Question: at what biaxial strain in the (0001) plane is the density of Ga3Ni2 (P-3m1) equal to 7.911 g/cm³, within 0.020 g/cm³? Method: PET-OMAD-S calculations with UPET. Only the settings -1, 0, +1 and +2 % are available for runs.

At 0 %, the first result is 8.018 g/cm³.
The value is too high. Since stretching a crystal usually lowers its density, the next setting to try is +1 %, which gives 7.901 g/cm³.
This is within the tolerance, so the search stops here.
An interpolation between the runs puts exactly 7.911 g/cm³ at about +0.91 %.